**The lattice parameter c of CaSi2 (R-3m) as a function of pressure**

In this example, runs with PBE in GPAW 26.7.0 are made at different settings of pressure until the lattice parameter c of CaSi2 (R-3m) lies within 0.020 Å of 15.792 Å. The setting can take only the values 0, 1, 2 and 4 GPa, and each run uses one of these.

The search starts at 0 GPa. The result there is 15.869 Å. So far the value is too high. It is known that pressure usually shortens the lattice parameters. The search therefore moves to 1 GPa, with the result 15.780 Å.

Since this value is within the tolerance, no further run is needed. In total, the search took two runs. By interpolation between the runs, the exact target of 15.792 Å would lie at about 0.87 GPa.